Candidates are taken from 13 crystals of space group R-3m and calculated one by one with Quantum ESPRESSO at the LDA level, until one has an effective electron mass within 0.020 mₑ of 0.534 mₑ. Before the property calculations, each structure was relaxed with PBEsol.

For each candidate, the band gap from earlier calculations is listed below.

<table>
<tr><th>candidate</th><th>band gap (eV)</th></tr>
<tr><td>Ba2IN</td><td>0.98</td></tr>
<tr><td>ScInN2</td><td>1.78</td></tr>
<tr><td>Li4NCl</td><td>1.67</td></tr>
<tr><td>RbLaSe2</td><td>2.10</td></tr>
<tr><td>NaLaSe2</td><td>2.01</td></tr>
<tr><td>CuScO2</td><td>2.17</td></tr>
<tr><td>YScIn2N4</td><td>0.97</td></tr>
<tr><td>YAlN2</td><td>0.58</td></tr>
<tr><td>NaTlO2</td><td>0.59</td></tr>
<tr><td>CsNaH2</td><td>1.86</td></tr>
<tr><td>Li9P2N</td><td>0.94</td></tr>
<tr><td>CdPbS2</td><td>0.65</td></tr>
<tr><td>KLaSe2</td><td>2.11</td></tr>
</table>

Trend used for selection, valid for crystals of space group R-3m: a larger band gap usually goes with a larger effective electron mass, according to earlier results.

Candidate 1: ScInN2, result 0.693 mₑ. The result exceeds the target. The next choice, Ba2IN, has a smaller band gap of 0.98 eV and gives 0.522 mₑ. This crystal fits the search, which ends after two runs.